Adjusting the lattice parameter c of MoS2 (R3m) by share of S replaced by Se

The share of S replaced by Se is varied until the lattice parameter c of MoS2 (R3m) equals 18.64 Å to within 0.05 Å. Each run is a calculation with PBE+D3(BJ) in GPAW 26.7.0. Runs can be carried out at 0, 25, 50, 87.5 and 100 % only.

The search begins at 25 %, where the result is 18.33 Å. Being below the target, this result calls for a second run to show the direction of change. At 87.5 %, the value is 18.87 Å. On a linear estimate from the last two runs, the target lies near 61 %. The closest setting available is 50 %, and the result there is 18.67 Å. The result matches the target within the tolerance, and the workflow stops after three runs.